# Worked example: choosing among crystals of four elements by effective electron mass

The task is to pick from 12 crystals of four elements the one whose effective electron mass comes within 0.02 mₑ of 0.40 mₑ. Calculations with optB88-vdW in SIESTA are run for one candidate at a time. The band gap of every candidate is already known from earlier calculations, and the values are collected in the following table.

| candidate | structure | band gap (eV) |
|---|---|---|
| Li2NbBiO6 | R3 | 1.06 |
| Bi4TeSe2S3 | P2/m | 0.47 |
| Ba2HfTiO6 | P4mm | 2.40 |
| Ga3InB2N6 | P3m1 | 0.95 |
| KZr2BiO6 | P4/mmm | 1.96 |
| LaScIn2O6 | R3 | 2.36 |
| Ba2HfPbO6 | I4/m | 1.53 |
| Bi2Te2ICl | P3m1 | 0.98 |
| Mg2Zn2SeS3 | Amm2 | 2.16 |
| RbPbI2Br | Pmmm | 2.14 |
| KLaHf2O6 | Pmm2 | 3.46 |
| Al2GaInP4 | Pm | 1.47 |

Among crystals of four elements, earlier results show that a larger band gap mostly goes with a larger effective electron mass. This trend helps us decide which candidate to try next. For KLaHf2O6, our first candidate, the result is 0.91 mₑ. This is too high, so we turn to a crystal with a smaller band gap: Al2GaInP4, whose band gap is 1.47 eV. It gives 0.24 mₑ. If the last two results are joined by a straight line, the target falls at a band gap of about 1.95 eV. The remaining candidate closest to this is KZr2BiO6, with 1.96 eV, and we find 0.46 mₑ. A linear estimate from the last two points places the target at a band gap of roughly 1.83 eV. We therefore take Ba2HfPbO6 (1.53 eV), the nearest of those left, and obtain 0.36 mₑ. We now check whether any candidate remains worth computing. The results collected so far, interpreted through the rule that guided the search, indicate that the wanted crystal has a band gap between 1.53 eV and 1.96 eV. Among the untried candidates there is none with a band gap in that range, so the search for 0.40 mₑ ends here after four runs. The closest value we reached was 0.36 mₑ, belonging to Ba2HfPbO6.